Tuning Mn2SO (P2_1/m) to a target density by way of the biaxial strain in the (100) plane

Goal: find the biaxial strain in the (100) plane at which the density of Mn2SO (P2_1/m) reaches 5.02 g/cm³, within 0.01 g/cm³. Calculations with PBEsol in VASP 6.6.1 answer this. The settings open to us are limited to -2.4, -1.6, -0.8 and 0 %.

At 0 % the result is 4.98 g/cm³.

Next run: -0.8 %, chosen because the value is too low and stretching a crystal usually lowers its density. It gives 5.02 g/cm³.

This is within the tolerance, so the search ends.